### Screening crystals that contain gallium by their minimum direct gap

Here 11 crystals that contain gallium are checked one at a time for a minimum direct gap of 2.61 eV, to within 0.09 eV, using EV93 in VASP. The geometries used here had been relaxed with r2SCAN first. The candidates and their known mean atomic mass are as follows.

```
candidate          mean atomic mass (u)
GaAl3N4 (R-3m)                    25.84
AlGaAu2S4 (I-4)                   77.36
Mg2GaIn3O8 (R-3m)                 42.20
Ga2O3 (P6_3/mmc)                  37.49
GaN (wurtzite)                    41.87
Ga2O3 (R-3c)                      37.49
MgGa2Se4 (I-42m)                  68.52
Ga2CuAgO4 (P-6m2)                 46.86
Zn2GaIn3O8 (R-3m)                 48.07
Ga2O3 (C2/m)                      37.49
GaN (rock salt)                   41.87
```

In earlier results for crystals that contain gallium, the minimum direct gap was mostly smaller where the mean atomic mass was higher. This helps decide which candidate to try.

First up is GaN (wurtzite), with a minimum direct gap of 2.22 eV.

The last result sits below the target. Next comes Ga2O3 (P6_3/mmc), with its lower mean atomic mass of 37.49 u, and it gives 2.65 eV.

This crystal meets the target, and we stop.